For LaScAl2O6 (Imm2), we look for the biaxial strain in the (001) plane at which the volume per atom equals 10.165 Å³ within 0.020 Å³. Each run uses r2SCAN in VASP 6.6.1. We can run the calculation only at -1.6, -0.8, 0, +0.8 and +1.6 %.

We start the search at 0 %, which gives 10.269 Å³. The value so far is too high. Since stretching a crystal usually gives it more volume, the next run moves to -0.8 %, which gives 10.152 Å³. Here the result reaches the target of 10.165 Å³ within the tolerance, and the search ends.